Which of 9 crystals that contain arsenic has a minimum direct gap of 1.7 eV, within 0.1 eV? The minimum direct gap is calculated with PBEsol in the unnamed code, one candidate at a time. Earlier calculations give the shortest interatomic distance for each candidate, as follows.

| candidate | shortest distance (Å) |
|---|---|
| FeAs2 (Pnnm) | 2.327 |
| AlAs (zinc blende) | 2.457 |
| BAs (P6_422) | 2.112 |
| BAs (P4_2/mnm) | 2.045 |
| GaAs (Pm-3n) | 2.469 |
| BAs (zinc blende) | 2.065 |
| PtAs2 (Pa-3) | 2.424 |
| GaAs (zinc blende) | 2.450 |
| B6As (R-3m) | 1.726 |

For crystals that contain arsenic, earlier results link a larger shortest interatomic distance to a smaller minimum direct gap in most cases. The choice follows this rule. The first candidate is BAs (zinc blende), with a minimum direct gap of 3.2 eV. This is too high, so the next candidate has a larger shortest interatomic distance: AlAs (zinc blende), with 2.457 Å. It gives 1.9 eV. Too high. Next is a crystal with a larger shortest interatomic distance: GaAs (Pm-3n), at 2.469 Å. It gives 0.3 eV. No crystal met the search. The wanted shortest interatomic distance, inferred from the results and the rule guiding the search, lies between 2.457 Å and 2.469 Å. No remaining candidate has a value in that range. The result nearest to it was AlAs (zinc blende)'s, 1.9 eV.